This part of the data set looks for a crystal among 9 crystals of space group P6_3/mmc whose volume per atom is 17.7 Å³, to within 0.5 Å³. Candidates are calculated one after the other with SevenNet-0 in SevenNet.

Each candidate's mean atomic mass was already known, and these values are collected below.

```
candidate  mean atomic mass (u)
NdAl3NiPd                 65.05
Nb3Al3C5                  38.16
Cd2Bi                    144.60
MoSiN2                    38.01
InAuO2                    85.95
Nb2AlC                    56.20
TiHI                      58.59
MnNi2Sb                   73.52
LaN                       76.46
```

Earlier results for crystals of space group P6_3/mmc show that those with a higher mean atomic mass mostly have a larger volume per atom, and this guided the choice of candidates.

A first calculation, for Nb2AlC, returns 14.8 Å³. The result is too low. A crystal with a higher mean atomic mass is chosen next, namely LaN, with 76.46 u, and the calculation gives 21.1 Å³. A straight line through the last two results puts the target at a mean atomic mass of about 65.53 u. Of the candidates left, NdAl3NiPd comes closest, with 65.05 u, and gives 17.5 Å³. With this the search ended, since this crystal meets the target of 17.7 Å³, after three runs in total.